### A target band gap among crystals that contain oxygen

This exercise looks for a band gap of 2.259 eV, within 0.200 eV, among 8 crystals that contain oxygen. Candidates are run one after the other with PBE+D3 in CP2K.

The table below lists the volume per atom of each candidate from earlier calculations.

```
candidate  structure  volume per atom (Å³)
AsHO3            R-3                 8.947
La2Si3O9      P6_3/m                14.816
TeSO6            R-3                10.131
Si2N2O        Cmc2_1                11.963
Na4Te6CO       P-62m                29.002
In2O3            R-3                13.987
GaInCu2O4      P-3m1                12.745
Sr2CuI2O2     I4/mmm                23.572
```

Among crystals that contain oxygen, a larger volume per atom has mostly gone with a smaller band gap in earlier results. The search uses this to choose candidates.

For GaInCu2O4, the first candidate, the calculation gives 0.176 eV.

The result falls short of the target. We pick a crystal with a smaller volume per atom, AsHO3 at 8.947 Å³, and obtain 2.233 eV.

The result matches the target of 2.259 eV, so this is the crystal sought. The search ends after two runs.